# Adjusting strain along [110] under uniaxial stress to reach a set static permittivity for GeO2 (rutile)

Calculations with LDA in the unnamed code serve to determine the strain along [110] under uniaxial stress at which GeO2 (rutile) reaches a static permittivity of 12.83, within 0.05. The accessible settings are limited to -2, -1, 0, +1 and +2 %, and no intermediate values can be run.

A first run at 0 % yields 13.24.

The result lies above the target, but one run cannot tell which way to move. At -2 %, the second run gives 12.86. This is within the tolerance of the target, and the search ends.